### The work function of single layers and the search for a target value

Here, 13 single layers are candidates. One of them should have a work function of 7.5 eV, within 0.1 eV. The candidates are calculated one by one with PBE, using CP2K 2026.2.

For each candidate, mean nearest-neighbour distance has already been calculated. The results are given in the table.

```
candidate   mean nearest-neighbour distance (Å)
MnSe                                       2.40
Nb3SnSe2S6                                 2.52
Nb2SnTe6                                   2.88
Ga2Te2S                                    2.71
CuTe                                       2.63
HfSnSeS3                                   2.58
Ta3Se2S4                                   2.50
CrS2                                       2.36
HfTeSe                                     2.76
V2PdSe2S4                                  2.40
NbVS4                                      2.40
NbVO4                                      1.97
TaSbSe4                                    2.63
```

For single layers, earlier results indicate that a larger mean nearest-neighbour distance mostly goes with a smaller work function. The candidates are chosen with this in mind. A first calculation is made for V2PdSe2S4. It gives 5.6 eV. The result is too low. A smaller mean nearest-neighbour distance is therefore sought. NbVO4 is chosen (1.97 Å), and it gives 7.5 eV. This is the crystal that was looked for, and the search ends.